Electron affinity across films that contain selenium: a targeted search

Target: an electron affinity of 4.35 eV ± 0.05 eV. Candidates: 10 films that contain selenium. Method: PBEsol, GPAW, one candidate per run. The table below lists the band gap of each candidate, taken from earlier calculations.

```
candidate	crystal structure	film	band gap (eV)
Sn3Se2S(10-10)	P-3m1	7.2 Å	0.625
Ge3Sn3Te3SeS2(010)	Cm	18.6 Å	0.494
Bi2SeO2(101)	I4/mmm	11.1 Å	1.318
InAgSe2(110)	I-42d	10.7 Å	0.936
Nb2SeCO2(100)	P2_1	10.9 Å	0.602
Cd5TeSe2S2(100)	Imm2	8.6 Å	1.482
SrAlGaSe4(100)	P4/nbm	11.5 Å	1.996
Mg3Se2S(11-20)	P3m1	8.3 Å	2.866
ScTlSe2(11-20)	R-3m	3.9 Å	1.977
Bi2Se3(001)	Pnma	11.4 Å	1.078
```

The choice is guided by earlier results for films that contain selenium: in most of them, a larger band gap is accompanied by a smaller electron affinity.

The calculation of InAgSe2(110), as first candidate, yields 4.68 eV. The result exceeds the target. The next candidate therefore has a larger band gap: Bi2SeO2(101) (1.318 eV), which gives 3.31 eV. Linear estimate from the last two results: a band gap of about 1.028 eV. The closest candidate left is Bi2Se3(001), at 1.078 eV, which gives 4.35 eV. The result matches the target of 4.35 eV, so this crystal is the one looked for, found after three runs.